Using HSE06 in the unnamed code, we looked for the strain along [001] under uniaxial stress at which the transverse strain of ZnO (rock salt) comes to -0.51 %, allowing a deviation of 0.06 %. Calculations are available only at -1.5, -0.75, +0.75 and +1.5 %, so the answer is limited to these settings.

A first calculation at -1.5 % yields 0.59 %. So far the result is too high. Because a crystal that is stretched in one direction usually shrinks across it, the search continued with -0.75 % and obtained 0.29 %. By a linear estimate from the last two results the target lies near +1.25 %, so the next run was at +1.5 %, the closest available, giving -0.53 %. With this the target of -0.51 % is met within the tolerance, and the search is complete.